SrCaO4 (I422): volume per atom against strain along [001] under uniaxial stress

At what strain along [001] under uniaxial stress does the volume per atom of SrCaO4 (I422) reach 12.87 Å³, within 0.02 Å³? To be settled by r2SCAN calculations in the unnamed code. Only -1.5, 0, +1.5 and +3 % can be run, and nothing else is available.

Run 1, at 0 %, gives 12.59 Å³. As the value is too low and stretching a crystal usually gives it more volume, the search moves to +1.5 %. This gives 12.73 Å³.

A straight line through the last two runs reaches the target at about +3.0 %. Nearest available setting is +3 %, which gives 12.87 Å³. This is close enough to 12.87 Å³, so the search ends here, after three runs.